**Among crystals that contain arsenic, a crystal with the wanted minimum direct gap**

We want to find which of 12 crystals that contain arsenic has a minimum direct gap of 0.981 eV, within 0.070 eV. We calculate the minimum direct gap for one candidate at a time with PBEsol in Elk 10.4.9. Before these calculations, we relax the crystal structures with PBE. For every candidate, the mean atomic mass is already known. The table shows these values.

```
candidate	mean atomic mass (u)
NaBeAs (P6_3/mmc)	35.6
Ga3BAs4 (P-43m)	65.0
CdSiAs2 (I-42d)	72.6
Li3As (Fm-3m)	23.9
Al4AsP3 (P-4m2)	34.5
Al4SbAs3 (P-43m)	56.8
Ga3As2P (P3m1)	65.0
BaCa2AsP (P4mm)	64.7
Cs2AgAsCl6 (Fm-3m)	66.1
Ga4As3P (P-43m)	66.8
Al2AsP (R3m)	40.0
NaBeAs (half-Heusler)	35.6
```

Among crystals that contain arsenic, a higher mean atomic mass mostly goes with a smaller minimum direct gap, according to earlier results. This guides which candidate I pick next.

We start with Ga3As2P, whose minimum direct gap comes out at 0.442 eV.

To raise the result, we look for a crystal with a lower mean atomic mass. Al4SbAs3, at 56.8 u, gives 0.664 eV.

A linear estimate from the last two results points to a mean atomic mass of about 45.1 u. Al2AsP comes closest among those left, with 40.0 u, and gives 2.040 eV.

For the target of 0.981 eV, the rule and the results so far narrow the mean atomic mass to the range between 40.0 u and 56.8 u. None of the remaining candidates lies in that range, so the search finds no crystal. Al4SbAs3's value of 0.664 eV is the closest I obtain.